Selection of a candidate from crystals that contain indium on the basis of effective electron mass

We sought, among 12 crystals that contain indium, a crystal with an effective electron mass of 0.041 mₑ, within 0.010 mₑ. The effective electron mass was calculated for one candidate at a time with WC in SIESTA.

Each candidate's minimum direct gap is already known from earlier calculations, and the values are tabulated as follows.

```
candidate  structure  minimum direct gap (eV)
KInS2         I4/mcm                     2.16
InCdS2Cl        P2/m                     0.84
AlGaIn2O6      P-6m2                     1.95
RbInS2        I4/mcm                     2.13
Al3InN4        Pm-3m                     3.11
GaInBi2O6      P-6m2                     1.84
AlInAs2        I-42d                     0.81
ScIn3O6           R3                     2.07
Zn2AlInO5   P6_3/mmc                     1.71
InAlSb2        I-42d                     0.58
Zn3GaInO6        R3m                     1.10
Al3InP4          R3m                     1.96
```

Previous results for crystals that contain indium show a general tendency for the effective electron mass to be larger when the minimum direct gap is larger, and candidates were chosen with this in mind. For AlGaIn2O6, taken first, the result is 0.220 mₑ. Being above the target, this result points to a smaller minimum direct gap. AlInAs2, with 0.81 eV, was therefore calculated next and gives 0.055 mₑ. The value lies above the target. The next candidate, InAlSb2, has a smaller minimum direct gap of 0.58 eV and yields 0.039 mₑ. This crystal is therefore the one sought, and the search ends here.